**Finding the pressure that gives La4Ni3O8 (I4/mmm) its wanted volume per atom**

Which pressure gives La4Ni3O8 (I4/mmm) a volume per atom of 13.353 Å³, within 0.030 Å³, is the question here, and calculations with r2SCAN in VASP settle it. Only the settings 0, 2, 4, 6 and 8 GPa enter the calculations, so the answer must come from among them.

The first run, at 0 GPa, gives 13.536 Å³.

The current result is too high, and pressure lowers the volume per atom. The next run therefore uses 2 GPa and yields 13.359 Å³.

The value now falls within the tolerance, which ends the search after two runs.